We wish to identify which of 10 selenium vacancies comes within 0.1 eV of a defect formation energy of 2.0 eV. Each candidate is calculated separately in the unnamed code with PBE+D3(BJ).

Earlier calculations have already given the maximum shift of a host atom of every candidate. These values are collected in the following table.

| candidate | crystal structure | defect | max. shift of a host atom (Å) |
|---|---|---|---|
| Hf3TaTeSe7 | P3m1 | Se vacancy (site 7 of 7), cell of 35 atoms | 0.290 |
| BiSbTe2Se | C2/m | Se vacancy, cell of 29 atoms | 0.258 |
| Zr3TiSe7S | P3m1 | Se vacancy (site 1 of 7), cell of 35 atoms | 0.277 |
| Ga2TeSe | P-6m2 | Se vacancy, cell of 31 atoms | 0.475 |
| TaSe2 | P6_3/mmc | Se vacancy, cell of 23 atoms | 0.452 |
| GeSeS | P2/m | Se vacancy, cell of 23 atoms | 0.320 |
| Hf4TiSe8S2 | P3m1 | Se vacancy (site 3 of 8), cell of 44 atoms | 0.294 |
| W2Mo2TeSe7 | P3m1 | Se vacancy (site 5 of 7), cell of 35 atoms | 0.083 |
| Bi3Se4 | R-3m | Se vacancy (6-fold site), cell of 27 atoms | 2.353 |
| NbWSe2S2 | P3m1 | Se vacancy (next to 3 W), cell of 23 atoms | 0.066 |

Among selenium vacancies, a larger maximum shift of a host atom has mostly gone together with a lower defect formation energy in earlier results. This helps us decide which candidate to try next.

1. A first calculation is made for the Se vacancy in TaSe2. The result is 1.5 eV.
2. We are below the target, so we look for a smaller maximum shift of a host atom. The choice falls on the Se vacancy in BiSbTe2Se, with 0.258 Å, which gives 2.0 eV.

With this result we have found the crystal we were looking for, and no further candidates need to be examined.